For Sc5In2N7 (R-3m), the biaxial strain in the (0001) plane is changed until the volume per atom comes to 12.091 Å³, within 0.020 Å³. Method: PET-OMat-S. Program: UPET 0.3.1. Runs are available only at 0, +0.75, +1.5 and +2.25 %.

Starting at 0 % gives 11.952 Å³. So far the value is too low. The search moves to +1.5 % because stretching a crystal usually gives it more volume. Result: 12.220 Å³. The last two runs, joined by a straight line, point to about +0.78 %. The closest available setting is +0.75 %, which gives 12.086 Å³. That is close enough to 12.091 Å³. Search done after three runs.